To find the biaxial strain in the (010) plane that gives AlGa3As3P (Cm) a band gap of 0.78 eV (within 0.02 eV), I ran Quantum ESPRESSO with PBEsol at several settings. The calculations can only be done at 0, +0.8, +1.6 and +2.4 %, so those are the values to pick from.

At 0 %, the result was 0.90 eV. My first run was at an end of the range. The value came out too high. That leaves settings on one side only, so I moved to +1.6 %. It gives 0.66 eV. A straight line through the two latest results hits the target near +0.80 %. The nearest setting is +0.8 %, and there the result was 0.78 eV. This lies within the tolerance of the target. The search took three runs.